# Screening crystals that contain silicon by formation energy

Among 14 crystals that contain silicon, the aim is to find one with a formation energy of −0.8465 eV/atom, within 0.1000 eV/atom, by calculating the formation energy with PBEsol in VASP for one candidate after another. The volume per atom of each candidate is known from earlier calculations and is listed below.

```
candidate    structure  volume per atom (Å³)
ZrSi3Ge2C2          Pm                 15.97
Ti2SiGe3            Pc                 15.06
NiPdRuSi6         Imm2                 14.44
OsSi          P6_3/mmc                 17.20
ZrSiGeN4            Pm                 12.76
HfSiGeSnO8          P2                 10.00
Si4GeSnC4         Imm2                 13.03
Si3Ge3Pb2C2        R3m                 19.28
Ti2SiGeO8        I-4m2                 10.08
Zn3PtSiS2         R-3m                 16.79
Ru2SiGe         Pmn2_1                 13.88
Si2Ge3SnSb8         Pm                 29.24
HfTi2NbSi4        Pmmm                 15.20
NbSi5Ge3C3        P3m1                 14.42
```

Earlier results for crystals that contain silicon show that those with a larger volume per atom mostly have a higher formation energy, which guides the choice among these candidates.

1. The search starts with NbSi5Ge3C3, which gives 0.1402 eV/atom.
2. Next, because the value is too high, comes HfSiGeSnO8, whose volume per atom of 10.00 Å³ is smaller. Its result is −2.4623 eV/atom.
3. Linear estimation from the last two results suggests a volume per atom of about 12.74 Å³. Nearest among those left is ZrSiGeN4, with 12.76 Å³, which gives −0.8147 eV/atom.

The crystal thus meets the target within the tolerance, and the search ended.